Screening films with (11-20) faces by ionisation energy

Task: among 11 films with (11-20) faces, find one with an ionisation energy of 6.67 eV to within 0.09 eV. Candidates are calculated one after another with PBE in Quantum ESPRESSO.

Earlier calculations give the band gap for all candidates, collected in this table.

```
candidate           crystal structure                     film  band gap (eV)
Sr2ClF3(11-20)                    R3m                    4.2 Å          5.076
MgZn4SeS4(11-20)                  R3m                    5.9 Å          2.602
Sn4PbTe2S3(11-20)                 R3m                    8.6 Å          0.957
Cd2HgSeS2(11-20)                 P3m1                    4.3 Å          1.690
CsK3Cl4(11-20)                   R-3m                   11.6 Å          4.237
Al2In3As4P(11-20)                 R3m                    8.4 Å          1.174
In2BiSb(11-20)                      –   7 Å, Bi at the surface          0.231
Cs6IClO2(11-20)                 P-6m2                   16.2 Å          1.244
Sn2Pb3Se3S2(11-20)               R-3m                    4.3 Å          1.437
Sc2Al5N7(11-20)                     –  11 Å, Sc at the surface          2.022
Ga4As3P(11-20)                    R3m                    6.0 Å          0.385
```

For films with (11-20) faces, past results show band gap and ionisation energy mostly rising together: a larger band gap, a higher ionisation energy. That steers the search.

Cs6IClO2(11-20) goes first and gives 2.38 eV.

That falls short. Trying a larger band gap with Sr2ClF3(11-20) (5.076 eV) gives 6.73 eV.

So this crystal is the one the search was after. Done after two runs.